To identify the biaxial strain in the (001) plane giving a mean nearest-neighbour distance of 2.4904 Å (tolerance 0.0020 Å) for Al2CdTe2Se2 (C2), we performed PBEsol calculations in GPAW 26.7.0 at several settings. Runs are available at -3, -1.5, 0, +1.5 and +3 % and at no other settings.

A calculation at 0 % gives a value of 2.5125 Å.

The current value is too high. As stretching a crystal usually moves its atoms apart, the appropriate next setting is -3 %, and this yields 2.4894 Å.

With the target of 2.4904 Å now matched within the tolerance, the search ends after two runs.